Strain along [001] under uniaxial stress as a means of setting the volume per atom of NbMo2Se4 (C2/m)

This entry records the search for the strain along [001] under uniaxial stress at which the volume per atom of NbMo2Se4 (C2/m) reaches 18.33 Å³, within 0.01 Å³. Each run is a PBEsol calculation performed in GPAW. Calculations are available only at the following settings: 0, +1, +2 and +3 %.

At 0 %, the initial calculation yields 18.26 Å³. So far the result is too low. It is known that stretching a crystal usually gives it more volume. The search therefore moves to +2 %, which yields 18.39 Å³. A straight line through the last two runs reaches the target at about +1.1 %. The nearest available setting is +1 %, which gives 18.32 Å³. This lies within the tolerance around the target of 18.33 Å³, and the search ends after three runs.